Target: a band gap of 1.29 eV, within 0.10 eV. Candidates: 11 crystals that contain tin. Method: rev-vdW-DF2 in CP2K 2026.2, one crystal per run. The structures used here were first relaxed with r2SCAN. The tabulated values were then calculated on those fixed structures.

Each candidate's mean atomic mass is known beforehand and appears in the table below.

| candidate | structure | mean atomic mass (u) |
|---|---|---|
| Ag2Au3Pd4Sn3 | P-3m1 | 132.4 |
| Ge3Sn2Te4Se | R3m | 104.5 |
| ZnAu2SnTe4 | I-42m | 136.1 |
| Y4Ti3SnO14 | R-3m | 38.3 |
| In2CuSn3 | P6_3/mmc | 108.2 |
| SnC | P6_3mc | 65.4 |
| KLiSn4Cl10 | I422 | 54.7 |
| InAg9Sn2 | P-6m2 | 110.3 |
| Si4SnC5 | Cm | 29.1 |
| GeSnO4 | Pnc2 | 42.6 |
| InCu6Sn | Fm-3m | 76.9 |

We rely on a trend seen earlier for crystals that contain tin: where the mean atomic mass is higher, the band gap is mostly smaller. This helps decide which candidate comes next. The calculation for ZnAu2SnTe4, our first candidate, returns 0.00 eV. Since the value is too low, the next choice is Ge3Sn2Te4Se, whose mean atomic mass of 104.5 u is lower. It yields 0.44 eV. According to a straight line through the two most recent results, the target corresponds to a mean atomic mass of about 43.5 u. The candidate closest to this value is GeSnO4, with 42.6 u, and it produces 1.32 eV. This crystal falls within the tolerance of the target, so the search ends with it.